Target: lattice parameter a of InCu2Au (F-43m) equal to 6.194 Å, tolerance 0.009 Å. Variable: pressure. Method: PBEsol. Program: VASP 6.6.1. Runs are available only at the following settings: 0, 4, 8, 12 and 16 GPa.

At 0 GPa, the calculated value is 6.255 Å.

The current result is too high. It is known that pressure usually shortens the lattice parameters. Accordingly, 4 GPa is chosen next. Result: 6.198 Å. This is within the tolerance, and the search ends.